The question is which of 12 crystals of space group I-42d has a volume per atom of 7.83 Å³, within 0.90 Å³. The volume per atom is calculated with MACE-MPA-0 in MACE, one candidate at a time.

The table lists the known mean atomic mass of each candidate.

| candidate | mean atomic mass (u) |
|---|---|
| MgSnP2 | 51.2 |
| AlAgO2 | 41.7 |
| CdGeBi2 | 150.8 |
| MgHfN2 | 57.7 |
| ZnSnP2 | 61.5 |
| AlAgS2 | 49.7 |
| CuBO2 | 26.6 |
| ZnSiP2 | 38.9 |
| AlCuTe2 | 86.4 |
| AlAgSe2 | 73.2 |
| HgCl2 | 90.5 |
| AlAgTe2 | 97.5 |

Among crystals of space group I-42d, a higher mean atomic mass mostly goes with a larger volume per atom. Earlier results show this. The search uses it as a guide.

The first candidate is AlAgTe2. Its volume per atom comes out as 31.68 Å³. The value lies above the target. So the next candidate should have a lower mean atomic mass. ZnSiP2 is chosen, at 38.9 u. Its result is 19.59 Å³. Since the value is too high, CuBO2 follows. Its mean atomic mass of 26.6 u is lower. The calculation gives 8.46 Å³. This is the crystal looked for. The search concludes.